The aim was to find the thickness of a film with (100) faces at which the surface energy of HfMoSi (Pnma) reached 3.001 J/m², within 0.002 J/m². This was determined by calculations with PET-OMAD-S in UPET. Only the settings 3.5, 6.9, 10.4 and 13.8 Å were accessible to the calculations.

Starting at 6.9 Å, the calculation gave a value of 2.995 J/m².
Being too low, the result called for a second run, since one run alone did not indicate the direction. At 3.5 Å, the value was 2.801 J/m².
The last step had gone in the wrong direction, so the next run was made on the other side, at 13.8 Å. It gave 3.006 J/m².
As the target was between the results obtained at 6.9 Å and 13.8 Å, the setting 10.4 Å was tried next, giving 3.001 J/m².
This met the target of 3.001 J/m² within the tolerance, and no further runs were made.